To find out at which biaxial strain in the (0001) plane the volume per atom of CsTlPb2F6 (R3) equals 22.475 Å³ within 0.005 Å³, a series of SevenNet-0 runs was made in SevenNet. Runs exist for -1, -0.5, 0, +0.5 and +1 % and for no other settings.

Starting at -0.5 %, we get 22.485 Å³.

So far the result is too high. We know that stretching a crystal usually gives it more volume, so the search moves to -1 %. That run gives 22.458 Å³. Between the neighbouring settings -1 % and -0.5 % the result passes the target of 22.475 Å³, but both miss it by more than the tolerance. So no setting fits. The closest one is -0.5 %, with 22.485 Å³, and a straight line between the two results crosses the target at about -0.69 %.